Selecting from crystals of space group I-4 by band gap

Of 13 crystals of space group I-4, the aim was to identify one with a band gap of 2.8 eV, to within 0.1 eV. The band gap was obtained with mBJ in VASP 6.6.1, candidate by candidate. The structures used here had previously been relaxed with r2SCAN. The table below gives the mean atomic mass of every candidate, which was known beforehand.

```
candidate   mean atomic mass (u)
Sc2TaVO8                   37.48
CdCuAgSiS4                 55.02
LaYV2O8                    38.14
Cd2GePbAs4                100.54
Mg2GeSnAs4                 67.45
NaInW2O8                   52.79
KLaZrSnO6                  48.39
In2HgSe4                  106.59
MgHgPb2As4                117.37
Al2CdSe4                   68.89
Ga2CdSe4                   81.11
Ga2HgSe4                   93.70
GaIn4Sb5                  113.78
```

Among crystals of space group I-4, earlier results had shown that a higher mean atomic mass was mostly accompanied by a smaller band gap. I used this to choose the next candidate. For the first candidate, Ga2HgSe4, the calculation gave a band gap of 1.9 eV. This was too low, so a crystal with a lower mean atomic mass was tried next: Al2CdSe4, with a mean atomic mass of 68.89 u. It gave 3.1 eV. Based on a linear estimate from the last two results, the target corresponded to a mean atomic mass of about 75.09 u. Next came Ga2CdSe4, the nearest remaining candidate (81.11 u), which gave 2.6 eV. The closest value obtained was 2.6 eV, for Ga2CdSe4. The results up to that point, read together with the rule used to choose candidates, indicated that the wanted crystal would have a mean atomic mass between 68.89 u and 81.11 u. Because no remaining candidate had a mean atomic mass within that range, the search was concluded after three runs without a match.